Search over pressure for the lattice parameter a of Lu (hcp)

This search looks for the pressure at which the lattice parameter a of Lu (hcp) comes to 3.4929 Å, to within 0.0020 Å. PBE calculations, run in GPAW. We can compute at 0, 0.5, 1 and 1.5 GPa, and at no setting in between.

The first calculation, at 0 GPa, returns 3.5060 Å.

Current result: too high. Because pressure usually shortens the lattice parameters, 0.5 GPa is the setting to try next. The run gives 3.4941 Å. Close enough to the target of 3.4929 Å. Search finished.